We search 13 crystals of space group I4/mmm for a mean nearest-neighbour distance of 2.59 Å within 0.03 Å, running PET-OMat-S in UPET 0.3.1 on one candidate after another.

We have the mean atomic mass for all candidates in advance, as listed here.

| candidate | mean atomic mass (u) |
|---|---|
| Sr3Mo2O7 | 47.2 |
| SmMn2Si2 | 63.3 |
| MnP4 | 35.8 |
| ZrBe12 | 15.3 |
| GdGa8Ru4 | 86.1 |
| K2CuF4 | 31.1 |
| Ga2Fe9Si | 55.8 |
| Sr4Sb2O | 87.1 |
| Co4Pt5 | 134.6 |
| Zr2Pb3Te7 | 141.4 |
| Co2PtMo | 102.2 |
| VW4Si10 | 71.1 |
| K4Na2MnCl8 | 36.1 |

The choice draws on earlier results for crystals of space group I4/mmm: where the mean atomic mass is higher, the mean nearest-neighbour distance is mostly larger as well.

The search begins with K2CuF4. Its mean nearest-neighbour distance comes out at 2.20 Å. The result falls short of the target. We move to a higher mean atomic mass and take GdGa8Ru4 (86.1 u), which yields 2.65 Å. A straight line through the last two results puts the target at a mean atomic mass of about 78.8 u. The closest remaining candidate is VW4Si10, at 71.1 u, and it gives 2.58 Å. This crystal satisfies the target of 2.59 Å within the tolerance, and the search closes after three runs.